Determination of the biaxial strain in the (001) plane required for a target strain normal to the plane in W3MoO12 (Pmm2)

The biaxial strain in the (001) plane at which the strain normal to the plane of W3MoO12 (Pmm2) reaches -1.6 %, within 0.2 %, was determined from PET-MAD-S 1.6 calculations performed with UPET 0.3.1. The search is limited to the values -1.6, -0.8, +0.8 and +1.6 %, at which calculations can be performed.

The search was started at +0.8 %, where -0.9 % was found. The value obtained so far was too high. Since a crystal that is stretched in a plane usually gets thinner across it, the search moved to +1.6 %, which gave -1.7 %. The deviation from the target of -1.6 % is smaller than the tolerance, and the search was stopped at this point.